# Finding the biaxial strain in the (0001) plane that gives Zn3AlInO6 (R3m) the wanted volume per atom

I ran PET-OMat-S in UPET to find the biaxial strain in the (0001) plane at which Zn3AlInO6 (R3m) reaches a volume per atom of 11.77 Å³. The tolerance was 0.03 Å³. The runs are limited to -2, -1, 0, +1 and +2 %.

The first run, at +1 %, gives 12.07 Å³.
Right now the value is too high. Since stretching a crystal usually gives it more volume, I moved to 0 %. The value there is 11.93 Å³.
From the last two runs, a linear estimate gives about −1.1 %. The closest available choice is −1 %. The result there is 11.78 Å³.
This one is within the tolerance. The search is finished.